The question is which of 12 crystals of space group R3m has a volume per atom of 24.6 Å³, within 0.6 Å³. I answer it by calculating the candidates one after another with PBE in VASP 6.6.1.

The mean atomic mass of each candidate is already known and is listed below.

| candidate | mean atomic mass (u) |
|---|---|
| SiGe5C2 | 51.91 |
| ZnCuIN | 67.46 |
| Al2In3Sb2As3 | 86.67 |
| PdPtTe2 | 139.18 |
| Zn3AlGaO6 | 35.35 |
| MgGa2O4 | 32.54 |
| Al4AsP3 | 34.47 |
| Hf3Ta2Nb2N7 | 84.37 |
| GaIn4N5 | 59.90 |
| Ga3In4N7 | 54.75 |
| ZnHgSe2 | 105.98 |
| Si4GeSn2 | 60.34 |

Earlier results for crystals of space group R3m show that those with a higher mean atomic mass mostly have a larger volume per atom, and I used this to guide my choice. Starting with Zn3AlGaO6, I get 11.2 Å³ for the volume per atom. The value is below the target. I therefore chose ZnHgSe2, with its higher mean atomic mass of 105.98 u, and got 27.1 Å³. Drawing a straight line through the two latest results suggests a mean atomic mass of roughly 94.87 u. The closest remaining crystal is Al2In3Sb2As3, at 86.67 u, which yields 29.8 Å³. Against the rule of thumb, Al2In3Sb2As3 took the result further from the target. The mean atomic mass is clearly not the only factor, and the search goes on. Since the result is too high, I moved to Si4GeSn2, whose mean atomic mass is lower at 60.34 u. The result is 24.9 Å³. This crystal is the one that matches the target of 24.6 Å³, so the search is complete.